For HgPbS2 (R3m), the share of S replaced by As is sought at which the lattice parameter c equals 22.7132 Å within a tolerance of 0.0500 Å. The calculations use rev-vdW-DF2 in VASP. At settings other than 0, 7.14, 12.5 and 25 %, no runs could be done.

At 7.14 %, the first calculation yields 22.6175 Å.

This value is too low. Since a single run does not indicate in which direction to proceed, a second run is made at 12.5 %. It gives 22.8838 Å. Between the adjacent settings 7.14 % and 12.5 % the result passes the target of 22.7132 Å without either value lying within the tolerance. The nearest result is that of 7.14 %, 22.6175 Å. Interpolating linearly, the target would be reached at about 9.1 %.